At what strain along [11-20] under uniaxial stress does Bi2Te3 (R-3m) have a uniaxial stress of -1.4 GPa, within 0.1 GPa? Calculations with rev-vdW-DF2 in CP2K answer this. Of all possible settings, only -3, -1.5, +1.5 and +3 % are covered by calculations.

The search begins at -1.5 %, with a result of -0.7 GPa. The value so far is too high. Since more stretching needs more tensile stress, the next setting is -3 %, on the side this points to. It gives -1.4 GPa. The search is complete after two runs, since the result lies within the tolerance.